Which of 11 crystals of three elements has a product of resistivity and mean free path of 8.78 ×10⁻¹⁶ Ω m², within 0.30 ×10⁻¹⁶ Ω m²? I calculate the product of resistivity and mean free path with PBEsol in VASP 6.6.1, one candidate at a time.

Earlier calculations give the volume per atom for each candidate, as listed here.

| candidate | structure | volume per atom (Å³) |
|---|---|---|
| InAgBi | Imm2 | 24.0 |
| Sc2MnS3 | Immm | 16.8 |
| Hf2Al3Ir | R-3m | 16.4 |
| Cu2AgRu | P3m1 | 13.4 |
| FeCoPt2 | Pmmm | 13.2 |
| LaGaRu | P4/nmm | 22.1 |
| Ta2Al3Pt | R-3m | 15.3 |
| Hf2TaC3 | Immm | 11.7 |
| CoNiPt2 | R-3m | 13.0 |
| AgPtW2 | Pmm2 | 15.4 |
| NiCu2Ag | P4mm | 12.4 |

For crystals of three elements, a larger volume per atom has mostly gone with a larger product of resistivity and mean free path in earlier results, and this guides my choice.

1. For Hf2Al3Ir, the first candidate, I get a product of resistivity and mean free path of 14.53 ×10⁻¹⁶ Ω m².
2. Too high. The next candidate should have a smaller volume per atom, so I pick NiCu2Ag (12.4 Å³), which gives 8.66 ×10⁻¹⁶ Ω m².

So this crystal is the one I wanted, and I stop here.